Which of 14 crystals that contain scandium has an effective electron mass of 0.277 mₑ, within 0.060 mₑ? The effective electron mass is calculated for one candidate at a time, with r2SCAN in GPAW 26.7.0. The following table lists the candidates together with their band gap, taken from earlier calculations.

| candidate | structure | band gap (eV) |
|---|---|---|
| KScZr2O6 | Amm2 | 3.9 |
| LaScAg2O4 | P2/c | 2.8 |
| ScInCu2O4 | P2/m | 1.6 |
| Rb2KScF6 | Fm-3m | 7.4 |
| Y2Sc2InN5 | C2/m | 1.2 |
| ScCdS2Cl | P2/m | 1.6 |
| LiScRhSb | F-43m | 1.0 |
| Sc2AsPO8 | I-4m2 | 4.9 |
| KScHf2O6 | Pmm2 | 4.2 |
| ScAlCd4O7 | P6_3/mmc | 0.7 |
| YScAlN3 | Pm | 1.0 |
| KScF4 | I-4m2 | 6.5 |
| ScAlIn2O6 | R3 | 3.2 |
| ScAlGaInAs4 | Pm | 1.0 |

The choice was guided by earlier results for crystals that contain scandium, in which the effective electron mass is mostly larger where the band gap is larger.

First, LiScRhSb is calculated, giving an effective electron mass of 0.475 mₑ. With the result too high, ScAlCd4O7 is taken next, as its band gap of 0.7 eV is smaller. It gives 0.244 mₑ. The target of 0.277 mₑ is matched within the tolerance by this crystal, and the search was closed after two runs.